Tuning the entropy at 298 K of GaSb (zinc blende) by share of Ga replaced by In

We search for the share of Ga replaced by In that brings the entropy at 298 K of GaSb (zinc blende) to 43.06 J/(K·mol of atoms), with a tolerance of 0.30 J/(K·mol of atoms). Each run uses PBEsol in VASP. The calculations can be set up for the following settings and no others: 0, 25, 50, 75 and 100 %.

The search begins at 100 %, with a result of 44.41 J/(K·mol of atoms). The first result, taken at an end of the range, was too high. This leaves only one direction open. Running with 75 % gives 43.09 J/(K·mol of atoms). This falls within the tolerance. The search is complete after two runs.